### Selecting crystals that contain nitrogen by their formation energy: a worked example

We search 13 crystals that contain nitrogen for one with a formation energy of -1.463 eV/atom, within 0.060 eV/atom. One candidate at a time is calculated with BEEF-vdW in VASP 6.6.1. Before choosing, we collect what is already known. Earlier calculations provide the mean nearest-neighbour distance for each candidate:

```
candidate    structure  mean nearest-neighbour distance (Å)
NiN        zinc blende                               1.8856
Ti2N         CdI2 type                               2.1000
CdCN2             R-3m                               1.5320
NbW2CN2             Cm                               2.1883
ZnCdC2N4         P-3m1                               1.5066
Hf3CN2            Immm                               2.2759
TiW2CN2             Cm                               2.1658
ZrTaVN3            P-6                               2.1246
ZnBeGe2N4          I-4                               1.8613
ZnGa3N4          P-43m                               1.9785
V3CN2             Immm                               2.0376
HfV3N4          I4/mmm                               2.0983
Zr3CN2            Immm                               2.3095
```

The choice is guided by earlier results for crystals that contain nitrogen. In these, the crystals with a larger mean nearest-neighbour distance mostly have a lower formation energy.

First, ZnGa3N4 is calculated. The result is a formation energy of -0.150 eV/atom.

This is too high, so the next candidate should have a larger mean nearest-neighbour distance. We take Zr3CN2, whose mean nearest-neighbour distance is 2.3095 Å. It gives -1.479 eV/atom.

No further crystals need to be checked, because this result is within the tolerance. This crystal is the one that was looked for.